I want to find the biaxial strain in the (001) plane at which Cs2BrCl (P4/mmm) has a density of 4.384 g/cm³, within 0.020 g/cm³. For this I use PET-OMAD-S in UPET 0.3.1. The runs I have available cover 0, +1.2, +2.4 and +3.6 % and nothing in between.

I begin at +3.6 %, which gives 4.181 g/cm³. Since the value is too low and stretching a crystal usually lowers its density, I shift to +1.2 %. The result there is 4.343 g/cm³. I have not gone far enough yet, although the direction is right. At 0 % I get 4.423 g/cm³. No available setting works here. The target of 4.384 g/cm³ falls between the results of the neighbours 0 % and +1.2 %, and neither is within the tolerance. The closest is 0 % at 4.423 g/cm³. Interpolating linearly, I would expect the target at roughly +0.6 %.